Which of 11 bismuth-doped crystals has a maximum gap near the Fermi level of 0.48 eV, within 0.08 eV? The maximum gap near the Fermi level is calculated with r2SCAN+rVV10 in the unnamed plane-wave code, one candidate at a time. Values of distance to the site's neighbours from prior calculations are available for all candidates:

```
candidate  crystal structure                             defect  mean distance to neighbours (Å)
Ge4TeSe2S                 Pm         Bi-doped, cell of 32 atoms                            2.797
Ge7SnSe8                  Cm         Bi-doped, cell of 32 atoms                            2.780
PbTe               rock salt         Bi-doped, cell of 32 atoms                            3.212
CaWO4                 I4_1/a         Bi-doped, cell of 48 atoms                            2.437
CuInS2                 I-42d         Bi-doped, cell of 32 atoms                            2.687
Sn4Se7S                    –  Bi-doped, sheet, cell of 36 atoms                            2.990
PbO                   P6_3mc         Bi-doped, cell of 32 atoms                            2.199
Al2AsP                    Pm         Bi-doped, cell of 48 atoms                            2.626
WMo3Te7S                  Cm         Bi-doped, cell of 48 atoms                            2.862
Mg3Zn2O5              I4/mmm         Bi-doped, cell of 50 atoms                            2.309
La2MgGeO6                R-3         Bi-doped, cell of 70 atoms                            2.143
```

For bismuth-doped crystals, previous results indicate that the maximum gap near the Fermi level is mostly smaller where the distance to the site's neighbours is larger. Candidates are chosen accordingly.

1. First, Bi-doped PbO is calculated, giving 1.63 eV.
2. This is too high, so a crystal with a larger distance to the site's neighbours is taken next: Bi-doped Al2AsP, whose distance to the site's neighbours is 2.626 Å. It gives 1.34 eV.
3. As the value is above the target, Bi-doped WMo3Te7S is tried next, having a larger distance to the site's neighbours (2.862 Å). It yields 0.57 eV.
4. Since the result is too high, Bi-doped Sn4Se7S is chosen next for its larger distance to the site's neighbours of 2.990 Å. The result is 0.25 eV.

Status: no match. Wanted distance to the site's neighbours: between 2.862 Å and 2.990 Å, as inferred from the results so far and the search rule. Untried candidates in that range: none. Closest result: Bi-doped WMo3Te7S, 0.57 eV.